The question was at which biaxial strain in the (010) plane the density of ZrMnAu (C2/m) reaches 11.11 g/cm³, within 0.01 g/cm³. It was answered by calculations with PBEsol in VASP 6.6.1. The settings at which runs are possible are limited to -3, -2, -1 and 0 %.

First, a run at 0 % was made, giving 11.07 g/cm³. It is known that stretching a crystal usually lowers its density. With the current value too low, the search was therefore moved to -1 %, where 11.11 g/cm³ was found. This agrees with the target of 11.11 g/cm³ within the tolerance. In total, two runs were made.